### Screening crystals that contain molybdenum for a target mean nearest-neighbour distance

Among 10 crystals that contain molybdenum, the aim is to find one whose mean nearest-neighbour distance is 2.41 Å, within 0.01 Å. Each candidate is calculated in turn with rev-vdW-DF2 using VASP.

Below, each candidate is listed with its mean atomic mass, which is known beforehand.

| candidate | structure | mean atomic mass (u) |
|---|---|---|
| MoSe2 | Pa-3 | 85 |
| MoTeO6 | P2_1/m | 40 |
| TiReMo2S8 | P-6m2 | 57 |
| WMoTe3Se | P3m1 | 124 |
| MoSnSe2S2 | P3m1 | 73 |
| Mo4Te7Se | Cm | 113 |
| Nb2ReMoS8 | Pmm2 | 60 |
| WMo3Te8 | Pmm2 | 124 |
| ZrMoSnSe6 | P3m1 | 87 |
| PtMoS4 | P-3m1 | 70 |

For crystals that contain molybdenum, earlier results suggest that the mean nearest-neighbour distance is mostly larger where the mean atomic mass is higher. The choice of candidates follows this trend. The calculation for Mo4Te7Se, the first candidate, gives 2.68 Å. The result is above the target. The next candidate, MoSe2, has a lower mean atomic mass of 85 u and gives 2.58 Å. That is too high, so a crystal with a lower mean atomic mass comes next: Nb2ReMoS8, whose mean atomic mass is 60 u. It gives 2.43 Å. On a straight line through the two latest results, the target corresponds to a mean atomic mass near 57 u. Next is TiReMo2S8, the closest of those left at 57 u. It gives 2.41 Å. With this result the target is met, and the search among the crystals is complete.